One at a time, candidates from 12 crystals that contain arsenic are calculated with PBEsol in FLEUR until one shows a degree of spin polarisation near the Fermi level of 95.8 %, within 3.0 %. Before these calculations, the structures were relaxed with PBE.

The candidates and their known mean atomic masses are as follows.

```json
[
  {"candidate": "Fe2As (P4/nmm)", "mean atomic mass (u)": 62},
  {"candidate": "HoAs (rock salt)", "mean atomic mass (u)": 120},
  {"candidate": "TiInAs2 (P3m1)", "mean atomic mass (u)": 78},
  {"candidate": "NdPd2As2 (I4/mmm)", "mean atomic mass (u)": 101},
  {"candidate": "VCrAs2 (P-3m1)", "mean atomic mass (u)": 63},
  {"candidate": "CrAs (NiAs type)", "mean atomic mass (u)": 63},
  {"candidate": "ErAs (rock salt)", "mean atomic mass (u)": 121},
  {"candidate": "MnCoSb2As2 (Pm)", "mean atomic mass (u)": 85},
  {"candidate": "GdYAs2 (R-3m)", "mean atomic mass (u)": 99},
  {"candidate": "FeAs (NiAs type)", "mean atomic mass (u)": 65},
  {"candidate": "MnCoAs2 (Pmn2_1)", "mean atomic mass (u)": 66},
  {"candidate": "MnAs (NiAs type)", "mean atomic mass (u)": 65}
]
```

Previous results for crystals that contain arsenic show mean atomic mass and degree of spin polarisation near the Fermi level rising mostly together, those with a higher mean atomic mass having a higher degree of spin polarisation near the Fermi level. This guides the selection.

First, FeAs is calculated. Its degree of spin polarisation near the Fermi level comes out as 36.8 %.

To raise the value, a crystal with a higher mean atomic mass is needed. NdPd2As2, with 101 u, gives 89.2 %.

The value falls short of the target, so the search moves to a higher mean atomic mass, taking HoAs (120 u). Its result is 97.3 %.

HoAs meets the target with 97.3 %, after three runs.